The aim was a volume per atom of 11.65 Å³ for KBe2BO3F2 (R32), within 0.20 Å³, by varying the pressure. Calculations used r2SCAN in VASP 6.6.1. Only 0, 5, 10, 15 and 20 GPa are available as settings for the runs.

The first run, at 10 GPa, gives 8.94 Å³. The current result is too low. Because pressure lowers the volume per atom, the search moved to 5 GPa, which gave 9.79 Å³. From a straight line through the last two results, the target lies at about -5.9 GPa. At 0 GPa, the closest setting, the value is 11.60 Å³. This meets the target within the tolerance. The search required three runs.